## Looking through films with (11-20) faces for a given surface energy

Out of 15 films with (11-20) faces, we look for one with a surface energy of 0.46 J/m², within 0.08 J/m², and compute the surface energy one candidate at a time with PET-OMat-S+D3(BJ) in UPET.

We know the mean nearest-neighbour distance of every candidate from earlier calculations. The table shows them.

| candidate | crystal structure | film | mean nearest-neighbour distance (Å) |
|---|---|---|---|
| Cd3TeSeS(11-20) | P3m1 | 4.3 Å | 2.578 |
| BaSrO2(11-20) | R-3m | 5.7 Å | 2.563 |
| ScAl2InN4(11-20) | P3m1 | 8.3 Å | 1.938 |
| Y2Ni2SiTe(11-20) | R3m | 8.6 Å | 2.496 |
| AlInSe3(11-20) | R3c | 13.3 Å | 2.499 |
| GaAlN2(11-20) | P3m1 | 7.9 Å | 1.865 |
| Na2PdC2(11-20) | P-3m1 | 6.7 Å | 1.903 |
| Y3AlN4(11-20) | R-3m | 5.0 Å | 2.168 |
| MgZn2Cd2Te5(11-20) | R3m | 4.5 Å | 2.663 |
| BeO(11-20) | wurtzite | 6.7 Å | 1.586 |
| GaSb(11-20) | wurtzite | 10.8 Å | 2.650 |
| InSb(11-20) | wurtzite | 9.2 Å | 2.837 |
| InBSbP(11-20) | P3m1 | 7.8 Å | 2.160 |
| Ca2IN(11-20) | R-3m | 5.6 Å | 2.535 |
| ZnHg2SeS2(11-20) | P3m1 | 8.3 Å | 2.437 |

Here the mean nearest-neighbour distance helps us. For films with (11-20) faces, earlier results show that a larger mean nearest-neighbour distance mostly means a lower surface energy, so we pick candidates accordingly.

We begin with GaAlN2(11-20) and get 2.39 J/m². That lands too high. We choose InSb(11-20), which has a larger mean nearest-neighbour distance of 2.837 Å, and get 0.49 J/m². That is the one we want, so we stop the search after two runs.